Using the unnamed code and r2SCAN, we sought the pressure at which the lattice parameter b of Sr3Nb2S7 (C2/m) comes to 6.770 Å, with a tolerance of 0.003 Å. We can run at 0, 0.5, 1, 1.5 and 2 GPa and at no other setting.

The run at 0.5 GPa comes first and gives 6.783 Å.

Because pressure usually shortens the lattice parameters, a result that is too high points to 1.5 GPa. That run gives 6.756 Å.

A straight line through the last two runs reaches the target near 0.98 GPa. The nearest available setting, 1 GPa, gives 6.769 Å.

This lies close enough to the target of 6.770 Å, and the search is complete after three runs.